Screening nickel-doped crystals that contain oxygen for a chosen change in volume per atom

Goal: among 10 nickel-doped crystals that contain oxygen, a crystal with a change in volume per atom of -0.25 % (within 0.03 %). Each candidate was run singly with rigid-ion Morse in LAMMPS.

For each candidate the distance to the site's neighbours had been calculated before. The table gives these values.

\begin{tabular}{lrrr}
\hline
candidate & crystal structure & defect & mean distance to neighbours (Å) \\
\hline
ZnO & zinc blende & Ni-doped, cell of 54 atoms & 1.97 \\
MgZn2O3 & Cmc2\_1 & Ni-doped, cell of 24 atoms & 1.98 \\
Mg3MnO4 & C2/m & Ni-doped, cell of 48 atoms & 2.12 \\
MgO & rock salt & Ni-doped, cell of 54 atoms & 2.11 \\
MgZn4O5 & C2/m & Ni-doped, cell of 30 atoms & 2.09 \\
MgZn3O4 & I-42m & Ni-doped, cell of 32 atoms & 1.98 \\
Mg2Zn3O5 & Imm2 & Ni-doped, cell of 30 atoms & 1.98 \\
TiMnO3 & R3c & Ni-doped, cell of 40 atoms & 2.18 \\
Cr2CoO4 & spinel & Ni-doped, cell of 28 atoms & 1.97 \\
Al2Co3GeO8 & Imm2 & Ni-doped, cell of 28 atoms & 2.05 \\
\hline
\end{tabular}

Previous results for nickel-doped crystals that contain oxygen had shown that the change in volume per atom was mostly smaller where the distance to the site's neighbours was larger. This was used to pick candidates.

The first crystal calculated was Ni-doped Cr2CoO4, with a result of -0.07 %.

To bring the value down toward the target, a larger distance to the site's neighbours was tried: Ni-doped MgZn2O3, at 1.98 Å, which gave 0.13 %.

Contrary to the guide, Ni-doped MgZn2O3 gave a result further from the target, which showed that the distance to the site's neighbours was not all that counted. Search continued. Since the value was too high, the next candidate needed a larger distance to the site's neighbours. Ni-doped Al2Co3GeO8, at 2.05 Å, was run and gave -0.25 %.

The value fell within the tolerance, so the search ended with this crystal.